Among 15 crystals of space group P-62m, one is sought whose elastic constant C12 equals 118.49 GPa, to within 4.00 GPa. Candidates are calculated one after another with PET-OMat-S, using UPET. Earlier calculations provide the volume per atom of each candidate, as listed in the following table.

```
candidate    volume per atom (Å³)
VPdSi                        14.3
ZrHfAl2Fe2                   15.6
Rb5AgSe3                     42.6
TiNbSi                       16.0
Li6CoPb2                     18.7
TaMnSi                       13.8
MnFeSb                       15.8
Zr6Sn2B                      20.9
ThCoPb                       22.3
ZrRuC                        12.8
CaLiP                        19.5
Pd6Si2Ge                     14.8
Ti3Co3Si2Ge                  13.3
ZrHfAl2Au2                   18.6
VPtSi                        14.5
```

Among crystals of space group P-62m, previous calculations indicate that a larger volume per atom generally accompanies a lower elastic constant C12. The search is directed accordingly.

1. Starting with ZrHfAl2Fe2, the calculated elastic constant C12 amounts to 103.60 GPa.
2. The value lies below the target. The next candidate is therefore ZrRuC, with a smaller volume per atom of 12.8 Å³, and its calculation yields 117.35 GPa.

This crystal is therefore the one sought, and the search concludes.